Search over biaxial strain in the (001) plane for the volume per atom of ZrHfVN3 (Imm2)

Looking for the biaxial strain in the (001) plane that gives ZrHfVN3 (Imm2) a volume per atom of 10.905 Å³ (within 0.030 Å³). Using PBEsol in VASP. We can compute at -2, -1, 0, +1 and +2 % and at no other settings.

First calculation at 0 % gives 10.720 Å³. Value too low at this point. Stretching a crystal usually gives it more volume, so we try +2 % next. The run gives 10.992 Å³. A line through the last two points hits the target near +1.4 %. Closest option is +1 %. Got 10.856 Å³. No setting meets the target. The target of 10.905 Å³ lies between the results for +1 % and +2 %. Neither result is within the tolerance. The closest is +1 %, with 10.856 Å³. A straight line between the two results reaches 10.905 Å³ at about +1.4 %.